A value of the biaxial strain in the (0001) plane is looked for at which the volume per atom of MgZnSe2 (P3m1) lies within 0.02 Å³ of 24.38 Å³. The calculations are done in VASP 6.6.1 with revTPSS. It should be kept in mind that runs are possible at -1.5, -1, -0.5 and 0 % and at no other settings.

A value of 24.53 Å³ is found in the first run, which is made at 0 %.

The result obtained so far is too high. This can be corrected by using the fact that stretching a crystal usually gives it more volume. On that basis −0.5 % is chosen, giving 24.38 Å³. The target is therefore met within the tolerance, and the search ends here after two runs.